The task here is to find the biaxial strain in the (0001) plane that brings the minimum direct gap of ZnHgSn2O6 (R3) to 0.429 eV, with a tolerance of 0.010 eV. The answer comes from calculations with PBE using VASP 6.6.1. Calculations are available only at the following settings: -1.2, 0, +1.2 and +2.4 %.

Our starting point is 0 %, which gives 0.616 eV. This lies above the target. To learn which way the value moves, we add a run at −1.2 %, and it gives 0.673 eV. The direction was wrong, so we go the other way, to +2.4 %. The result is 0.432 eV. This is within the tolerance of the target, so the search ends here.

All the runs discussed so far appear in the table below, listed in the order they were done.

\begin{tabular}{lr}
\hline
strain (\%) & minimum direct gap (eV) \\
\hline
0 & 0.616 \\
-1.2 & 0.673 \\
2.4 & 0.432 \\
\hline
\end{tabular}